# Which biaxial strain in the (0001) plane gives the target volume per atom for MgZn2Cd3S6 (P3m1)

Using UPET 0.3.1 with PET-OMat-S+D3(BJ), I looked for the biaxial strain in the (0001) plane at which the volume per atom of MgZn2Cd3S6 (P3m1) came to 22.122 Å³, allowing a deviation of 0.060 Å³. Runs were possible at -2, -1, 0, +1 and +2 % and at no other settings.

The first run, at −1 %, gave 22.436 Å³. The result so far was too high, and stretching a crystal usually gives it more volume. That pointed to −2 % as the next setting, which gave 22.158 Å³. The result was within the tolerance, which ended the search after two runs.